# Finding the thickness of a film with (110) faces at which InSb (zinc blende) reaches a given minimum direct gap

Using PBE in GPAW 26.7.0, we search for the thickness of a film with (110) faces at which the minimum direct gap of InSb (zinc blende) lies within 0.04 eV of 1.33 eV. Runs are available only at 4.7, 7, 9.4 and 11.7 Å, and no intermediate settings may be used.

A first calculation at 7 Å yields 0.78 eV. This is too low, and a single run does not tell us which way to go, so we make a second run at 11.7 Å. It gives 0.51 eV. We went the wrong way, so we now calculate at 4.7 Å, on the opposite side, and get 1.33 eV. The result is within the tolerance of the target, so we stop here, having made three runs.